At what biaxial strain in the (001) plane does YNiSb (half-Heusler) reach a band gap of 0.325 eV, to within 0.005 eV? To find out, we run LDA calculations in CP2K at several settings. The set of settings that can be run is fixed to -3.6, -2.4, -1.2 and 0 %.

The first run, at 0 %, gives 0.352 eV.

With the first run at the end of the range already too high, every remaining candidate lies on one side. The workflow picks -1.2 % and obtains 0.322 eV.

That is close enough to 0.325 eV, and the search ends after two runs.